The question for this entry: at which strain along [0001] under uniaxial stress does the minimum direct gap of Sc5GaN6 (P-6m2) reach 1.41 eV, within 0.02 eV? We answer it with PBEsol calculations in Quantum ESPRESSO. Calculations can be done at -1.5, 0, +1.5 and +3 %, and at no other setting.

Our first setting is −1.5 %. It gives 1.59 eV. The first run sat at one end of the available range and came out too high, so only settings on one side remain. The next run uses 0 % and gives 1.55 eV. The last step went the right way but not far enough, so we go further, to +3 %. It gives 1.27 eV. A straight line through the last two runs reaches the target at about +1.5 %. The nearest setting we can use is +1.5 %, and it gives 1.41 eV. This is within the tolerance, and the search is complete after four runs.